Which of 14 films with (010) faces has a minimum direct gap of 3.942 eV, to within 0.100 eV? We calculate the minimum direct gap for one candidate at a time, using r2SCAN in the unnamed code. Earlier calculations give the mean nearest-neighbour distance of each candidate, as listed in the table below.

```json
[
  {"candidate": "YGaIn2N4(010)", "crystal structure": "Cm", "film": "3.6 Å", "mean nearest-neighbour distance (Å)": 1.95},
  {"candidate": "In5Sb2AsP2(010)", "crystal structure": "Cm", "film": "8.7 Å", "mean nearest-neighbour distance (Å)": 2.61},
  {"candidate": "YSc2N3(010)", "crystal structure": "C2/m", "film": "9.9 Å", "mean nearest-neighbour distance (Å)": 2.14},
  {"candidate": "Zn2CdHg2Te5(010)", "crystal structure": "Imm2", "film": "8.9 Å", "mean nearest-neighbour distance (Å)": 2.70},
  {"candidate": "NbGaO4(010)", "crystal structure": "Cmmm", "film": "10.0 Å", "mean nearest-neighbour distance (Å)": 1.95},
  {"candidate": "SnSiO4(010)", "crystal structure": "Cmmm", "film": "13.0 Å", "mean nearest-neighbour distance (Å)": 1.84},
  {"candidate": "TaAlO4(010)", "crystal structure": "Pbcn", "film": "11.3 Å", "mean nearest-neighbour distance (Å)": 1.83},
  {"candidate": "ZrTi3O8(010)", "crystal structure": "Cmmm", "film": "9.8 Å", "mean nearest-neighbour distance (Å)": 1.91},
  {"candidate": "KClO3(010)", "crystal structure": "P2_1/m", "film": "14.0 Å", "mean nearest-neighbour distance (Å)": 1.74},
  {"candidate": "AlIn4Sb5(010)", "crystal structure": "Cm", "film": "6.9 Å", "mean nearest-neighbour distance (Å)": 2.77},
  {"candidate": "HfO2(010)", "crystal structure": "Pnma", "film": "9.9 Å", "mean nearest-neighbour distance (Å)": 2.06},
  {"candidate": "Ga3In3Sb2As4(010)", "crystal structure": "Cm", "film": "12.8 Å", "mean nearest-neighbour distance (Å)": 2.54},
  {"candidate": "Mg4ZnO5(010)", "crystal structure": "Immm", "film": "4.2 Å", "mean nearest-neighbour distance (Å)": 2.10},
  {"candidate": "Sc3AlN4(010)", "crystal structure": "C2/m", "film": "7.8 Å", "mean nearest-neighbour distance (Å)": 2.04}
]
```

For films with (010) faces, earlier results indicate that mean nearest-neighbour distance and minimum direct gap mostly run against each other. A larger mean nearest-neighbour distance tends to mean a smaller value of minimum direct gap, and we let this steer the search.

The first candidate is NbGaO4(010), and its minimum direct gap comes out as 2.128 eV.

We are below the target and therefore move to a smaller mean nearest-neighbour distance. For KClO3(010), at 1.74 Å, we find 5.662 eV.

The straight line through the two latest results meets the target at a mean nearest-neighbour distance of about 1.84 Å. Among the remaining crystals SnSiO4(010), with 1.84 Å, is closest, and its result is 2.327 eV.

If the last two results are joined by a straight line, the target falls at a mean nearest-neighbour distance of about 1.79 Å. The remaining candidate closest to this is TaAlO4(010), with 1.83 Å, and we find 3.931 eV.

With this result the search ends, since the crystal matches the target of 3.942 eV.